We search 11 crystals that contain sulfur for a minimum direct gap of 1.7 eV, with a tolerance of 0.1 eV, calculating one candidate at a time with r2SCAN in VASP. Each crystal structure was first relaxed with PBEsol, and the calculations were then performed on the relaxed structures.

We already know the mean atomic mass of all the candidates. The values are listed below.

| candidate | mean atomic mass (u) |
|---|---|
| Ag3AsS3 (R3c) | 71 |
| Ga5CuS8 (P-42m) | 48 |
| TiP2S6 (Fdd2) | 34 |
| CsCSN (Pnma) | 48 |
| Zn3Hg2SeS4 (R3m) | 80 |
| Mg3Zn5SeS7 (P3m1) | 44 |
| BaAlS2F (P4/mmm) | 49 |
| CdPbTeS (P3m1) | 120 |
| MgCd2S3 (I-4m2) | 58 |
| Zn5Se2S3 (R3m) | 58 |
| Cd2Hg2SeS3 (P3m1) | 100 |

To guide the choice, we rely on earlier results for crystals that contain sulfur: where the mean atomic mass is higher, the minimum direct gap is mostly smaller.

First, Zn5Se2S3 is calculated, giving a minimum direct gap of 2.1 eV.

This is too high, so the next candidate should have a higher mean atomic mass: Ag3AsS3, with 71 u. It gives 1.7 eV.

That matches the target of 1.7 eV within the tolerance, and the search is complete after two runs.